Which of the crystals that contain hafnium comes closest to the target minimum direct gap

The question for this part of the work was which of 14 crystals that contain hafnium reaches a minimum direct gap of 6.656 eV, within 0.100 eV. We answered it with HSE06@PBE calculations in GPAW, one candidate after another. Structural relaxation had already been carried out with PBE before these values were calculated.

We started from the known mean atomic mass of all candidates, given in the table below.

```
candidate	structure	mean atomic mass (u)
ZrHfS4	Pc	66.3
RbLaZrHfO6	Cm	59.0
HfB2O5	P2_1/c	35.0
HfGeSn2As4	Cm	98.5
HfSiGe3SnN8	Pm	46.8
Ba2Hf2SO5	I4/mmm	74.4
HfSiGeN4	Pm	47.9
HfSiGe2O8	P3	40.0
Hf5GeN8	I-4	76.9
HfSnPb2O6	P4/mmm	80.8
Hf2SiSnO8	I-4m2	52.6
HfPbO3	Pbam	86.7
HfSiSnO6	P2	46.8
ZrHf3O8	P4/mmm	62.9
```

For crystals that contain hafnium, previous results indicate that the minimum direct gap tends to be smaller where the mean atomic mass is higher, and the choice of the next candidate followed this trend.

A first calculation, for HfSiGe2O8, yielded a minimum direct gap of 5.424 eV.

As that fell short of the target, HfB2O5 followed, a crystal with a lower mean atomic mass (35.0 u), and it gave 6.599 eV.

The search therefore stopped with this crystal as the one being looked for.